**WO3 (ReO3 type): share of O replaced by S required for a target volume per atom**

Runs with LDA in SIESTA 5.4.2 are used to locate the share of O replaced by S at which the volume per atom of WO3 (ReO3 type) equals 19.93 Å³, within 0.50 Å³. Runs can be set up at 0, 33.3, 66.7, 83.3 and 100 %. Intermediate settings are not possible.

Initial setting 83.3 %. Result: 22.10 Å³. With the value too high and only one run so far, the next run is at 66.7 %. It gives 20.06 Å³. The target was 19.93 Å³, and this result is within tolerance. Done.